The aim is to find the pressure that brings the minimum direct gap of SiC (wurtzite) to 3.89 eV, within 0.01 eV. Each run is a PBEsol calculation in the unnamed plane-wave code. For reference, the available settings are -2, -1, 0, 0.9, 4.5, 22.5 and 30 GPa, and no others.

A first run is made at 0 GPa. The result is 3.86 eV. The value is below the target, and a single run cannot tell the direction, so we try 4.5 GPa next. The result is 3.90 eV. This falls within the tolerance, so the search is complete.